Question: which of 15 crystals of space group Imm2 has a density of states near the Fermi level of 0.930 states/eV per atom, within 0.030 states/eV per atom? The density of states near the Fermi level is calculated for one candidate at a time, with PBE in Quantum ESPRESSO. Before these calculations, all structures had been relaxed using PBEsol. The mean atomic mass, already known, is listed for each candidate:

| candidate | mean atomic mass (u) |
|---|---|
| HfTiRuN3 | 61.57 |
| HfTiNbN3 | 60.21 |
| AlIn2SbN2 | 67.73 |
| Si7C3 | 23.26 |
| TiNb2CN2 | 45.62 |
| SrRu2PbO6 | 59.30 |
| HfNbWN3 | 82.88 |
| BaSrCuO3 | 56.08 |
| NiPtW | 145.87 |
| Ta2Nb2VN5 | 66.87 |
| In2WB2 | 87.02 |
| CoNiPt | 104.24 |
| FeCoPt | 103.29 |
| NiPtRuSi6 | 58.15 |
| ZrHfVN3 | 60.45 |

Earlier results for crystals of space group Imm2 show that those with a higher mean atomic mass mostly have a higher density of states near the Fermi level. This guides the choice.

1. The first calculation, for ZrHfVN3, gives 0.432 states/eV per atom.
2. The result lies below the target. The next candidate therefore has a higher mean atomic mass: CoNiPt, at 104.24 u, which gives 0.916 states/eV per atom.

Match found. The search ends with this crystal.